Searching crystals with the spinel structure for a crystal of given lattice parameter a

Among 11 crystals with the spinel structure, find one with a lattice parameter a of 11.479 Å (tolerance 0.100 Å). Calculations: PET-OMat-S in UPET 0.3.1, one candidate per run.

Candidates and their known mean atomic mass:

| candidate | mean atomic mass (u) |
|---|---|
| MgCr2Se4 | 63.45 |
| MgCr2O4 | 27.47 |
| GeNi2O4 | 36.29 |
| ZnAl2O4 | 26.19 |
| Sc2CdSe4 | 74.03 |
| MgCr2S4 | 36.65 |
| GaFe2O4 | 35.06 |
| Y2ZnSe4 | 79.87 |
| ZnFe2S4 | 43.62 |
| MgAl2S4 | 29.50 |
| AlCo2O4 | 29.83 |

Earlier results for crystals with the spinel structure show that a higher mean atomic mass mostly goes with a larger lattice parameter a, which guides the choice here.

MgAl2S4 goes first and gives a lattice parameter a of 10.241 Å.

As the value fell short of the target, ZnFe2S4, whose mean atomic mass is higher at 43.62 u, was calculated next and gave 9.665 Å.

The result of ZnFe2S4 moved away from the target, so the mean atomic mass is only part of the picture. As the value fell short of the target, Sc2CdSe4, whose mean atomic mass is higher at 74.03 u, was calculated next and gave 11.358 Å.

A straight line through the last two results puts the target at a mean atomic mass of about 76.20 u. Closest among those left is Y2ZnSe4 (79.87 u), which gives 11.534 Å.

It matches 11.479 Å, which ends the search after four runs.